**Mean nearest-neighbour distance of Al2GaInO6 (R3) as a function of strain along [11-20] under uniaxial stress**

This entry determines the strain along [11-20] under uniaxial stress at which the mean nearest-neighbour distance of Al2GaInO6 (R3) reaches 1.914 Å, within 0.002 Å, using PBE calculations in VASP 6.6.1. Of all possible settings, only -3, -1.5, 0, +1.5 and +3 % are covered by calculations.

At +1.5 %, the starting point, the result is 1.928 Å.

Given that stretching a crystal usually moves its atoms apart, and that the present result is too high, the search continues with 0 %. The value there is 1.926 Å.

Moving further in the same direction, to -3 %, gives 1.909 Å.

Drawing a straight line through the two latest results puts the target near -2.1 %. At -1.5 %, the nearest setting, the result is 1.917 Å.

The search ends without a match. The target of 1.914 Å falls between the results for -3 % and -1.5 %, two neighbouring settings, and neither is within the tolerance. -1.5 % is closer, with 1.917 Å, and a straight line between the results meets the target at about -2.1 %.